**In2SbF (P-6m2): the pressure that gives a chosen mean nearest-neighbour distance**

At which pressure does the mean nearest-neighbour distance of In2SbF (P-6m2) reach 2.824 Å, within 0.006 Å? Calculations with rev-vdW-DF2 in VASP 6.6.1 answer this. Calculations can be done at 0, 1, 2 and 4 GPa and at no other setting.

A first calculation at 0 GPa yields 2.851 Å. It is known that pressure usually brings the atoms closer together. With the current value too high, the search continues at 2 GPa, which yields 2.806 Å.

The last two runs, joined by a straight line, point to about 1.2 GPa. At 1 GPa, the nearest setting available, the result is 2.837 Å. The results for the adjacent settings 1 GPa and 2 GPa enclose 2.824 Å, yet each lies outside the tolerance. The closest result belongs to 1 GPa and amounts to 2.837 Å. Joining the two results by a straight line gives an estimate of about 1.4 GPa for the target.